Matching a target bulk modulus within crystals of space group P-62m that contain palladium

Among 11 crystals of space group P-62m that contain palladium, one with a bulk modulus of 95.2 GPa is sought. The tolerance is 4.0 GPa. Calculations use PBEsol in the unnamed code and cover one candidate per run.

Input data: the volume per atom of each candidate, from earlier calculations.

| candidate | volume per atom (Å³) |
|---|---|
| YCdPd | 20.92 |
| NbPdSi | 14.86 |
| TaPdSi | 14.79 |
| ZrPdSi | 16.12 |
| Al2Pd | 14.95 |
| TiPdSi | 14.50 |
| Zr3Al3PdRh2 | 16.98 |
| ScPdSi | 15.99 |
| Zr3Al3Cu2Pd | 16.58 |
| Pd5Mo | 14.53 |
| Zr3Al3Ag2Pd | 17.95 |

Earlier results cover crystals of space group P-62m that contain palladium. Within this group, the bulk modulus is mostly lower when the volume per atom is larger. This trend guides the next choice.

The first candidate is Pd5Mo. Its bulk modulus comes out as 230.0 GPa. Since the value is too high, YCdPd follows. Its volume per atom of 20.92 Å³ is larger. The calculation gives 93.2 GPa. Its value meets the target of 95.2 GPa within the tolerance. The search stops with this crystal.